A substitution energy of 0.818 eV, within 0.200 eV, is the target of this search among 14 point defects in crystals that contain aluminium. For each candidate, the substitution energy is obtained from a separate MACE-MPA-0 calculation in MACE.

The change in volume per atom of each candidate, known from earlier calculations, is listed below.

| candidate | crystal structure | defect | change in volume (%) |
|---|---|---|---|
| Sc3Al2N5 | C2/m | Sr-doped, cell of 30 atoms | 4.003 |
| Al3As2P | Imm2 | Sn-doped, cell of 30 atoms | 0.776 |
| Al2AsP | P3m1 | Zn-doped, cell of 36 atoms | 0.521 |
| Ga3AlN4 | P3m1 | Ge-doped, cell of 32 atoms | 4.879 |
| AlBN2 | P-4m2 | Ge-doped, −1% biaxial strain in the (001) plane, cell of 32 atoms | 0.096 |
| AlGa3Sb4 | P3m1 | As-doped, cell of 32 atoms | -1.245 |
| Al2SiO5 | Pnnm | Sn-doped, cell of 32 atoms | 3.359 |
| AlGaSbAs | R3m | Zn-doped, cell of 28 atoms | 0.138 |
| YAlInN3 | P3m1 | Si-doped, cell of 24 atoms | 9.446 |
| Al3In2AsP4 | R3m | Ge-doped, cell of 40 atoms | -0.972 |
| Al2In4Sb3As3 | P3m1 | Ge-doped, cell of 36 atoms | -1.113 |
| YAl2 | cubic Laves | La-doped, cell of 24 atoms | 1.552 |
| AlGaAg2O4 | P-3m1 | Ge-doped, cell of 32 atoms | -0.262 |
| AlFe3 | Fm-3m | In-doped, cell of 32 atoms | 2.043 |

Candidates are selected using a trend found in earlier results for point defects in crystals that contain aluminium: those with a larger change in volume per atom mostly have a higher substitution energy.

A first calculation is made for Ge-doped Al2In4Sb3As3, yielding 0.579 eV. This result is below the target, so a crystal with a larger change in volume per atom is taken next: Ge-doped AlGaAg2O4, whose change in volume per atom is -0.262 %. It gives 0.651 eV. The target is thereby met within the tolerance, and this crystal is taken as the one looked for.